A target band gap among crystals that contain oxygen

We're looking through 13 crystals that contain oxygen for a band gap of 0.813 eV, with a tolerance of 0.200 eV. The band gap of each candidate is calculated with PBEsol in the unnamed code as we go. Each candidate comes with a known mean atomic mass:

```
candidate                  mean atomic mass (u)
SiO2 (P3_221)                              20.0
ZrHfO4 (Pmmn)                              55.6
Zr3HfO8 (R-3m)                             48.3
BaSnO3 (cubic perovskite)                  60.8
Cd5NiO6 (P31m)                             59.7
La2O3 (P-3m1)                              65.2
Ca3InO (Pm-3m)                             50.2
Cu2O (antifluorite)                        47.7
Ce2CuO4 (I4/mmm)                           58.3
MgCd5O6 (P31m)                             56.9
MgAl2O4 (R3m)                              20.3
Sr3InO (Pm-3m)                             78.7
Li2CO3 (P6_3/mmc)                          12.3
```

Going by earlier results for crystals that contain oxygen, those whose mean atomic mass is higher mostly have a band gap that is smaller. That steers the next pick.

First up is SiO2, at 5.719 eV.

That is too high, so a crystal with a higher mean atomic mass comes next: BaSnO3, with a mean atomic mass of 60.8 u. It gives 0.856 eV.

That matches 0.813 eV, so the search ends here after two runs.